Among 15 crystals that contain cadmium, one with an effective electron mass of 0.218 mₑ, within 0.020 mₑ, was to be found. Candidates were calculated one at a time with LDA in Quantum ESPRESSO.

The table below gives the band gap for each candidate, as obtained in earlier calculations.

| candidate | band gap (eV) |
|---|---|
| Na2CdSe2O6 (R-3m) | 3.8 |
| CdF2 (fluorite) | 2.9 |
| Cd2HgF6 (Immm) | 1.7 |
| BeCdNCl (P3m1) | 0.5 |
| ZnIn4CdO8 (F-43m) | 1.2 |
| CaCdSi2O6 (C2/c) | 3.6 |
| Cd6SeS5 (P3m1) | 0.6 |
| BeCd2Te2Se (P3m1) | 0.5 |
| CdTiO3 (R-3) | 3.0 |
| Mg2CdHg2S5 (I-4m2) | 0.8 |
| Mg2CdHg2Te5 (I-4m2) | 0.5 |
| Sc2Cd3SiO8 (Cm) | 1.1 |
| Ca2MgCdSi4O12 (C2) | 4.3 |
| HfCdN2 (I4_1/amd) | 0.6 |
| BaCd3F8 (Pm-3m) | 3.2 |

Among crystals that contain cadmium, earlier results indicate that the effective electron mass is mostly larger where the band gap is larger. This served as a guide in the search.

The first candidate taken was Ca2MgCdSi4O12, and its effective electron mass came out as 0.436 mₑ.

To bring the result down, CaCdSi2O6 was taken next, as its band gap of 3.6 eV is smaller. It gave 0.429 mₑ.

Too high a result was obtained, and the next candidate, CdTiO3, was picked for its smaller band gap of 3.0 eV. Its result is 2.089 mₑ.

The rule of thumb did not hold for CdTiO3: its result lies further from the target. So more than the band gap counts, and further candidates were calculated. To bring the result down, BeCdNCl was taken next, as its band gap of 0.5 eV is smaller. It gave 0.215 mₑ.

With this value the target of 0.218 mₑ is reached within the tolerance, and this crystal was taken as the answer after four runs.